## Setting the density of states near the Fermi level of Al2Ni (Immm) by adjusting the thickness of a film with (001) faces

At which thickness of a film with (001) faces does the density of states near the Fermi level of Al2Ni (Immm) reach 0.747 states/eV per atom, within 0.020 states/eV per atom? Calculations with r2SCAN in VASP answer this. These calculations use structures that had already been relaxed with PBE. Calculations can only be carried out at the following settings: 4, 8, 12 and 16 Å.

The first run, at 8 Å, gives 0.512 states/eV per atom.

This is too low, and a single run does not show which way to go, so a second run is made at 4 Å. It gives 0.748 states/eV per atom.

This is within the tolerance of the target, so the search ends here.